**Change in volume per atom as a selection criterion for tellurium-doped crystals**

Among 12 tellurium-doped crystals, the one with a change in volume per atom of 1.51 %, within 0.09 %, is sought. The change in volume per atom is calculated with r2SCAN+D3(BJ)-ATM in the unnamed plane-wave code for one candidate at a time.

Earlier calculations provide the distance to the site's neighbours for each candidate. These values are collected below.

| candidate | crystal structure | defect | mean distance to neighbours (Å) |
|---|---|---|---|
| Cd3SeS2 | Cm | Te-doped, cell of 36 atoms | 2.7712 |
| In3AsPN | P3m1 | Te-doped, cell of 54 atoms | 2.7867 |
| BiAs2S4 | P1 | Te-doped, cell of 28 atoms | 2.6779 |
| La2CuO4 | I4/mmm | Te-doped, cell of 35 atoms | 2.1713 |
| KClO3 | P2_1/m | Te-doped, cell of 40 atoms | 1.8305 |
| SrCuP | P6_3/mmc | Te-doped, cell of 24 atoms | 2.6074 |
| Al5In2As4P3 | R3m | Te-doped, cell of 42 atoms | 2.7148 |
| Si3N4 | P31c | Te-doped, cell of 28 atoms | 2.0497 |
| SrTiO3 | I4/mcm | Te-doped, cell of 40 atoms | 2.0969 |
| GaS | R-3m | Te-doped, cell of 52 atoms | 2.6006 |
| Bi2Se3 | R-3m | Te-doped, cell of 35 atoms | 3.1724 |
| RuP3 | P-1 | Te-doped, cell of 48 atoms | 2.4521 |

In earlier results for tellurium-doped crystals, the change in volume per atom is mostly smaller when the distance to the site's neighbours is larger. The selection of candidates is based on this. As the first candidate, Te-doped La2CuO4 is calculated, and its change in volume per atom comes out as 2.44 %. This result is above the target, so a crystal with a larger distance to the site's neighbours is taken next: Te-doped RuP3, whose distance to the site's neighbours is 2.4521 Å. It gives 1.89 %. A linear estimate from the last two results places the target near a distance to the site's neighbours of 2.6461 Å. The closest remaining candidate is Te-doped BiAs2S4, at 2.6779 Å, which yields 2.04 %. Contrary to expectation, Te-doped BiAs2S4 gives a value further from the target. This indicates that the distance to the site's neighbours is not all that counts, and further candidates are considered. A larger distance to the site's neighbours is sought in the next candidate because the last result lies above the target. This leads to Te-doped In3AsPN, with 2.7867 Å, which gives 1.13 %. From the last two results, a linear estimate points to a distance to the site's neighbours of roughly 2.7413 Å. Among those left, Te-doped Al5In2As4P3 is closest with 2.7148 Å. It returns 1.51 %. With this result inside the tolerance, the crystal is identified as the one sought, after five runs.